At which biaxial strain in the (100) plane does the volume per atom of Cu2AgSn (Amm2) come to 16.298 Å³, within 0.020 Å³? Calculations with SevenNet-0, performed in SevenNet 0.13.0, are used to answer this. Calculations are available only at the following settings: -1, 0, +1 and +2 %.

The first run, at +2 %, gives 16.409 Å³. At this stage the result is too high. It is known that stretching a crystal usually gives it more volume. The search therefore moves to 0 %, where the value is 16.176 Å³.

A straight line through the last two runs reaches the target at about +1.0 %. The nearest available setting is +1 %, which gives 16.288 Å³. This satisfies the tolerance, and the search is concluded.

The table below lists each run described above, in the order performed.

| strain (%) | volume per atom (Å³) |
|---|---|
| 2 | 16.409 |
| 0 | 16.176 |
| 1 | 16.288 |